**Which of the crystals that contain copper reaches the wanted maximum zone-centre phonon frequency without LO shift**

Which of 12 crystals that contain copper reaches a maximum zone-centre phonon frequency without LO shift of 294.91 cm⁻¹, within 20.00 cm⁻¹? To answer this, the maximum zone-centre phonon frequency without LO shift is computed with PBEsol in VASP for one candidate at a time. The table below lists the mean nearest-neighbour distance of each candidate, as known from earlier calculations.

```
candidate     structure  mean nearest-neighbour distance (Å)
Ca2CuO3            Immm                                2.038
AlCu2Ag           F-43m                                2.597
TlCuO            P4_322                                2.057
InCuAg2          I4/mmm                                2.833
Mg2Cu      antifluorite                                2.692
Al2CuAgO4         P-6m2                                1.913
TiCu            WC type                                2.649
Cu3N          ReO3 type                                1.885
CuBr           wurtzite                                2.414
Al4CuRu            Cmmm                                2.581
CuO           rock salt                                2.089
SrCu2O2        I4_1/amd                                1.953
```

Earlier results for crystals that contain copper indicate that a larger mean nearest-neighbour distance mostly goes with a lower maximum zone-centre phonon frequency without LO shift, and the workflow uses this to choose among the candidates.

The search starts with TiCu, and the calculation gives 250.59 cm⁻¹.

The result falls short of the target, so the search moves to Al4CuRu, whose mean nearest-neighbour distance of 2.581 Å is smaller. It gives 425.63 cm⁻¹.

Drawing a straight line through the two most recent results places the target near a mean nearest-neighbour distance of 2.632 Å. The nearest remaining crystal is AlCu2Ag, at 2.597 Å, which yields 263.67 cm⁻¹.

No crystal found in the search reaches 294.91 cm⁻¹, and the workflow therefore closes after three runs. Following the rule used to choose candidates, and in light of the values already computed, the mean nearest-neighbour distance of the wanted crystal is expected to lie between 2.581 Å and 2.597 Å. None of the untried candidates does, so the search ends with AlCu2Ag's 263.67 cm⁻¹ as the closest result.